Finding the biaxial strain in the (100) plane that gives BaSrO4 (Cmmm) a chosen density

The aim here is to find the biaxial strain in the (100) plane at which the density of BaSrO4 (Cmmm) reaches 4.980 g/cm³, to within 0.007 g/cm³. This was done with calculations using BEEF-vdW in VASP 6.6.1. For this part of the report, the only settings that could be modelled were -1, -0.5, 0, +0.5 and +1 %.

Starting at 0 % gives a value of 4.944 g/cm³. It is known that stretching a crystal usually lowers its density. As the result up to this point was too low, this pointed towards -1 %, which gave 5.016 g/cm³. A straight line through the last two runs reaches the target at about -0.50 %. The nearest available setting is -0.5 %, which gives 4.980 g/cm³. This is within the tolerance, so the search ended here.